# On the choice of thickness of a film with (11-20) faces that gives AlN (wurtzite) a desired electron affinity

Calculations with r2SCAN+D4 in the unnamed plane-wave code are used to determine the thickness of a film with (11-20) faces at which AlN (wurtzite) attains an electron affinity of 2.9 eV, to within 0.1 eV. The calculations, however, can be carried out only at the settings 4.7, 6.3, 7.8 and 9.4 Å, and the answer must therefore be sought among these values.

At 9.4 Å, the starting point, the result is 2.4 eV.

Since the first run used a boundary setting and fell short of the target, there was no choice about the direction in which to proceed. The following run, with 7.8 Å, gave 2.5 eV.

The change was in the right direction but fell short, and a run at 4.7 Å, further along, gives 2.9 eV.

This lies within the tolerance, and the search ends here.